The aim is to find, among 14 crystals of space group P2_1/c that contain oxygen, one with a mean nearest-neighbour distance of 1.3711 Å, within 0.0200 Å. Candidates are calculated one by one with PET-OMAD-S in UPET 0.3.1.

Known mean atomic masses of the candidates:

| candidate | mean atomic mass (u) |
|---|---|
| La2ScInO6 | 53.36 |
| WO2 | 71.95 |
| TaNO | 70.32 |
| TiO2 | 26.62 |
| Y2Si2O7 | 31.45 |
| BaPO3 | 43.26 |
| Zn3P2O8 | 29.70 |
| Ca2ZnWO6 | 42.54 |
| VRuO4 | 36.00 |
| HfSnO4 | 60.20 |
| SiO2 | 20.03 |
| Sr2ZnWO6 | 52.05 |
| CO2 | 14.67 |
| SnO2 | 50.24 |

Within crystals of space group P2_1/c that contain oxygen, earlier results indicate that the mean nearest-neighbour distance is mostly larger where the mean atomic mass is higher. This guides which candidate comes next. The first run, on Zn3P2O8, yields 1.6426 Å. This is too high, so the next candidate has a lower mean atomic mass: CO2, at 14.67 u. It gives 1.3690 Å. This is the crystal the search was looking for.